At which share of Si replaced by Sn does the volume per atom of Si5GeN8 (Pm) reach 10.992 Å³, within 0.300 Å³? I answer this question with MACE-MPA-0 calculations in MACE 0.3.16. The settings at which I am able to carry out runs are 0, 20, 60, 80 and 100 %.

At 100 % the calculation gives 16.311 Å³. Since I began at an extreme setting and the value was too high, every remaining candidate lies on one side of it. I therefore move to 80 % and obtain 15.144 Å³.

Fitting a straight line through the two latest runs, I estimate 9 %. At 0 %, the closest setting available, the value is 10.905 Å³. That meets the tolerance, and the search is complete.